**Selecting among point defects in crystals that contain hafnium by defect formation energy**

Calculations with r2SCAN in the unnamed code are run on one candidate at a time to find which of 10 point defects in crystals that contain hafnium has a defect formation energy of 3.98 eV, within 0.20 eV.

The following table lists the candidates together with their maximum shift of a host atom, which earlier calculations had already provided.

| candidate | crystal structure | defect | max. shift of a host atom (Å) |
|---|---|---|---|
| HfTa2NbC4 | C2/m | Nb-on-Ta antisite, cell of 32 atoms | 0.02 |
| ThHf2O6 | P-31m | Hf interstitial, cell of 28 atoms | 0.28 |
| SrHfO3 | Pnma | H interstitial, cell of 41 atoms | 0.15 |
| HfNi2Si2 | I4/mmm | Hf vacancy, cell of 24 atoms | 0.07 |
| HfTiPb2O6 | Pmm2 | Hf-on-Ti antisite, cell of 40 atoms | 0.13 |
| Hf3GaC | Cmcm | Hf interstitial, cell of 31 atoms | 0.81 |
| Hf2Ti3CN4 | R-3m | Ti vacancy (site 2 of 2), cell of 39 atoms | 0.09 |
| HfTa2Nb2C5 | Cm | C vacancy (site 5 of 5), cell of 29 atoms | 0.13 |
| ZrHfTeS3 | – | Zr vacancy, sheet, cell of 35 atoms | 0.46 |
| ZrHf2N4 | Cmcm | Hf-on-Zr antisite, cell of 42 atoms | 0.02 |

In earlier results for point defects in crystals that contain hafnium, a higher defect formation energy mostly appears together with a larger maximum shift of a host atom, and the search used this relation to decide which candidates to calculate.

1. The search starts with the H interstitial in SrHfO3, whose defect formation energy comes out at 3.30 eV.
2. That result is too low, so the next candidate is a crystal with a larger maximum shift of a host atom: the Hf interstitial in ThHf2O6, whose maximum shift of a host atom is 0.28 Å. It gives 4.01 eV.

This crystal is the one that was looked for, and the search stopped here.